### The estimated Vickers hardness of In3P2N (Pm) as a function of the share of In replaced by Al

To find the share of In replaced by Al for which the estimated Vickers hardness of In3P2N (Pm) equals 5.13 GPa within 0.20 GPa, we run a series of MACE-MPA-0 calculations in MACE. The calculations are limited to a fixed set of settings, namely 33.3, 66.7, 83.3 and 100 %.

At 66.7 %, the starting point, the result is 5.69 GPa. This is too high, and a single run does not show which way to go, so a second run follows at 83.3 %. It gives 6.39 GPa. We went the wrong way, so the next run goes to 33.3 % instead. It gives 4.71 GPa. No available setting works here. The neighbouring settings 33.3 % and 66.7 % bracket the target of 5.13 GPa, yet both miss it by more than the tolerance. The closest result comes from 33.3 %, at 4.71 GPa. Drawing a straight line between the two results puts the target at roughly 48 %.